Target: a density of 6.17 g/cm³ for ZnHgS2 (P3m1), to within 0.01 g/cm³, by varying the strain along [11-20] under uniaxial stress. Calculations were done with PBEsol in VASP 6.6.1. The settings open to us are limited to -3, -1.5, 0, +1.5 and +3 %.

Starting at +3 %, we obtain 6.12 g/cm³.

Stretching a crystal usually lowers its density, as is well established. With the value too low, the search moves to +1.5 % and obtains 6.14 g/cm³.

That step went the right way but not far enough, so we moved on to -1.5 %, which gives 6.21 g/cm³.

The last two points, joined by a straight line, meet the target at about +0.2 %. We used 0 %, the nearest setting, which gives 6.17 g/cm³.

This is close enough to 6.17 g/cm³, and the search ends after four runs.